# Biaxial strain in the (001) plane and the minimum direct gap of Na2LiCo3O6 (C2/m)

This search determines the biaxial strain in the (001) plane that brings the minimum direct gap of Na2LiCo3O6 (C2/m) to 0.979 eV (tolerance 0.005 eV). Each run is a PBE calculation in VASP 6.6.1. Runs are available only at -3, -1.5, 0, +1.5 and +3 %.

The search starts at 0 %, where the value is 0.930 eV. Below target. A second point at -3 % is needed to see the direction and gives 0.977 eV. The result matches the target of 0.979 eV within the tolerance, so the search stops after two runs.